The goal is to find, among 8 crystals that contain zinc, a crystal with a density of 5.69 g/cm³. A deviation of 0.05 g/cm³ is accepted. The density of each candidate is computed separately with LDA in ABINIT 10.8.3. Below, the candidates are listed with their known mean atomic mass.

```
candidate         mean atomic mass (u)
Zn3CdSe4 (P-43m)                  78.1
Sr3ZnO4 (Pm-3m)                   49.0
Zn2TeS (P-4m2)                    72.6
KZnAs (P6_3/mmc)                  59.8
MgZnSe2 (R3m)                     61.9
MgZnO2 (R3m)                      30.4
Y3Zn2Tl (P-3m1)                  100.3
MgZnSe2 (P3m1)                    61.9
```

The choice of candidates follows a trend seen in earlier results for crystals that contain zinc. In these, a higher mean atomic mass usually comes with a higher density.

We start with MgZnSe2 (R3m). The calculation gives 4.40 g/cm³.

This is too low. A crystal with a higher mean atomic mass is next: Zn3CdSe4, with 78.1 u. It gives 5.67 g/cm³.

This crystal meets the requirement. The search ends after two runs.